# Screening of crystals that contain magnesium by band gap

Search over 13 crystals that contain magnesium. Target band gap: 2.665 eV within 0.100 eV. Each candidate is a separate LDA calculation in Elk 10.4.9. Before these calculations, the geometries were relaxed with PBEsol.

The mean atomic mass is already known for every candidate:

\begin{tabular}{lrr}
\hline
candidate & structure & mean atomic mass (u) \\
\hline
MgZnCu2 & Heusler & 54.19 \\
LaMg3 & Fm-3m & 52.96 \\
RbMg4As2P & P4/mmm & 45.44 \\
MgZnO2 & R-3m & 30.42 \\
CsMg4As2P & P4/mmm & 51.37 \\
LaMgScO4 & I4mm & 38.88 \\
MgZn3S4 & P3m1 & 43.59 \\
MgInAg2 & Heusler & 88.72 \\
MgCd2Te2Se & P3m1 & 97.22 \\
MgSe & wurtzite & 51.64 \\
MgSc & R-3m & 34.63 \\
MgSe & NiAs type & 51.64 \\
MgCd2Te3 & P3m1 & 105.32 \\
\hline
\end{tabular}

The search relies on earlier results for crystals that contain magnesium. In these, the band gap is mostly smaller where the mean atomic mass is higher.

MgCd2Te2Se is calculated first. It gives 0.696 eV. Too low. So the next pick has a lower mean atomic mass. LaMg3, with 52.96 u, gives 0.000 eV. The result for LaMg3 moved away from the target, against the rule of thumb. The mean atomic mass is not all that counts. The search goes on. Next comes MgZnO2, chosen for its lower mean atomic mass of 30.42 u because the last result was too low, and it yields 2.608 eV. This is the crystal that was looked for. The search ends here.